## Finding the biaxial strain in the (001) plane that gives TaWMo2Si8 (I-4m2) a chosen density

For TaWMo2Si8 (I-4m2), the biaxial strain in the (001) plane is to be found at which the density comes to 7.742 g/cm³ ± 0.010 g/cm³. Each setting is calculated with CHGNet 0.3.0 in the chgnet package. Calculations are available only at the following settings: 0, +1, +2 and +3 %.

The first run, at 0 %, gives 7.795 g/cm³.
The present result is too high, and stretching a crystal usually lowers its density. This points to +1 % as the next setting. There the value comes out at 7.745 g/cm³.
That is within the tolerance, and no further run is needed.